Among 11 films with (11-20) faces, which reaches a surface energy of 1.47 J/m² to within 0.09 J/m²? VASP calculations with PBE, one candidate at a time, will tell. Table: mean nearest-neighbour distance of each candidate, from earlier calculations.

```
candidate	crystal structure	film	mean nearest-neighbour distance (Å)
GaAl3N4(11-20)	R-3m	5.8 Å	1.92
YZn4Au(11-20)	P6/mmm	6.6 Å	2.73
GaAuTeS(11-20)	R3m	6.4 Å	2.39
Be(11-20)	hcp	10.2 Å	2.17
TiNiSi4(11-20)	R-3m	5.5 Å	2.35
MgZn4Te5(11-20)	R3m	6.6 Å	2.65
HfNbC2(11-20)	R-3m	6.4 Å	2.11
Ni2SbTe2(11-20)	P6_3/mmc	3.9 Å	2.47
PdTeSe(11-20)	P3m1	5.9 Å	2.55
CdSnSb2(11-20)	R3m	9.4 Å	2.82
B2SbP(11-20)	P3m1	8.7 Å	2.01
```

The mean nearest-neighbour distance serves as a guide here, since earlier results for films with (11-20) faces show that a larger mean nearest-neighbour distance mostly comes with a lower surface energy.

We start with PdTeSe(11-20) and obtain 0.53 J/m². Below the target. Next is TiNiSi4(11-20), whose mean nearest-neighbour distance is smaller at 2.35 Å, with a result of 1.46 J/m². This is the crystal that was looked for. Total: two runs.